Target elastic constant C12 within crystals of space group Fm-3m

We want a crystal with an elastic constant C12 of 161.13 GPa, within 5.00 GPa, from a list of 10 crystals of space group Fm-3m. Method: GFN1-xTB, program: tblite, one candidate per run.

Each candidate's volume per atom is known from previous calculations and listed below.

```
candidate  volume per atom (Å³)
Ir7Sb                    14.156
AlPd7                    15.406
Rh7Sn                    13.954
TiIr7                    14.956
TiRh7                    14.173
Rh7W                     14.420
MgAg6Cl8                 22.173
ZnAg6Cl8                 22.454
CdAg6Cl8                 22.465
Pt7Sn                    16.642
```

For crystals of space group Fm-3m, past results show volume per atom and elastic constant C12 mostly moving in opposite directions: a larger volume per atom, a lower elastic constant C12. That steers the search.

First candidate: TiRh7, with an elastic constant C12 of 127.67 GPa. Too low, so we chose Rh7Sn, with a smaller volume per atom of 13.954 Å³. It gives 163.55 GPa. That matches 161.13 GPa within the tolerance, so this is our crystal.